Using PBE in VASP, I calculate the formation energy of 9 crystals of four elements one at a time until one gives −0.613 eV/atom within 0.070 eV/atom.

I list below the mean nearest-neighbour distance of each candidate, as known from earlier calculations.

```
candidate,structure,mean nearest-neighbour distance (Å)
BaTiTe2H2,Pmm2,2.36
TaSi2SbO8,I-4m2,1.74
Zn4TeSeS2,P-4m2,2.44
BaSnSO2,P4mm,2.30
YSc2TiO6,R32,2.02
Mn2In8NiCu,P422,2.78
SrNi4PbO6,Cmmm,2.00
CsLuS2O8,C2/m,1.69
Zr2HfTaN4,P4mm,2.24
```

Among crystals of four elements, those with a larger mean nearest-neighbour distance have mostly shown a higher formation energy in earlier results. I relied on this when selecting candidates.

1. My first calculation is for Mn2In8NiCu and gives 0.012 eV/atom.
2. Too high, so next comes Zn4TeSeS2 with a smaller mean nearest-neighbour distance of 2.44 Å, giving −0.653 eV/atom.

With this result, the search is complete. This is the crystal I was after.